Dependence of the in-plane stress of Nb3Rh (Pm-3n) on biaxial strain in the (001) plane

Target: in-plane stress of Nb3Rh (Pm-3n) equal to 5.18 GPa (tolerance 0.60 GPa). Varied: biaxial strain in the (001) plane. Method: PET-OMAD-S, UPET 0.3.1. No runs are provided outside the set -1.6, -0.8, +0.8 and +1.6 %.

The first run, at -0.8 %, gives -2.89 GPa. Value so far: too low. Physically, more stretching needs more tensile stress. The search therefore moves to +0.8 %, with the result 2.73 GPa.

A linear estimate based on the last two runs gives +1.50 %. The closest available setting is +1.6 %. It yields 5.28 GPa. With 5.28 GPa at +1.6 %, the target of 5.18 GPa is met after three runs.